YGa2InO6 (P-3m1): setting the volume per atom by adjusting the biaxial strain in the (0001) plane

The question was at which biaxial strain in the (0001) plane the volume per atom of YGa2InO6 (P-3m1) reaches 12.23 Å³, to within 0.03 Å³. I've tried to answer it with PET-OMAD-S calculations in UPET. We can run at -3, -1.5, 0, +1.5 and +3 %, but not at anything in between or beyond those.

Starting at 0 %, I obtained 11.94 Å³. So far the value had come out too low. As stretching a crystal usually gives it more volume, the sensible next step was +1.5 %, and that run gave 12.10 Å³.

A straight line through the last two runs reaches the target at about +2.7 %. The nearest available setting is +3 %, which gave 12.24 Å³. That falls within the tolerance, so no further runs were needed.

I've listed every run below in the order it was carried out.

```
strain (%)  volume per atom (Å³)
0                          11.94
1.5                        12.10
3                          12.24
```